The target was a volume per atom of 11.3 Å³, within 0.1 Å³, for In2O3 (R-3c), to be reached by choosing the share of In replaced by V. The calculations were done with r2SCAN in VASP. The calculations could be set up only at the following settings: 0, 25, 50, 75 and 100 %.

The starting point was 75 %, where the value came out as 10.7 Å³.

The value was below the target. With only one run the direction was unknown, so a second run followed at 100 %, giving 10.1 Å³.

The straight line through the two latest points met the target at about 50 %. At 50 %, the nearest available setting, the result was 11.3 Å³.

Since this lay within the tolerance, the search was complete.